We calculate the mean nearest-neighbour distance of 9 crystals of space group P2_1/c with SevenNet-0+D3(BJ) in SevenNet 0.13.0, one candidate at a time, until one comes within 0.0100 Å of 2.4944 Å. We already have the mean atomic mass of all candidates. Here it is:

| candidate | mean atomic mass (u) |
|---|---|
| HfO2 | 70.2 |
| NaCO2 | 16.7 |
| ZnSnN2 | 53.0 |
| ZrHfO4 | 55.6 |
| LaScAl2O6 | 33.4 |
| As2Se3 | 77.4 |
| Sc2ZnSiO6 | 27.9 |
| NbNO | 41.0 |
| ZrTiPb2O6 | 64.9 |

The search draws on a trend seen in earlier results for crystals of space group P2_1/c: a higher mean atomic mass mostly comes with a larger mean nearest-neighbour distance.

Our first calculation is for ZnSnN2, with a result of 2.0374 Å. We need to go up, so we try As2Se3, whose mean atomic mass of 77.4 u is higher. The calculation gives 2.4944 Å. The result lies within the tolerance, which makes this crystal the answer.